Runs with AM05 in SIESTA 5.4.2 were used to locate the share of O replaced by S at which the volume per atom of ZnO (rock salt) equals 9.504 Å³ to within 0.300 Å³. We can run the calculations at 0, 25, 50, 75 and 100 % and at no other setting.

Starting at 50 %, the result is 12.858 Å³.

That is too high, and one run does not show which way to go, so the second run is at 75 %. It gives 14.321 Å³.

The last change went in the wrong direction, so the next run is at 25 % on the other side. That gives 11.279 Å³.

Still short of the target, though moving the right way. A run further on at 0 % gives 9.544 Å³.

The value is acceptably close to 9.504 Å³, so no further runs are needed.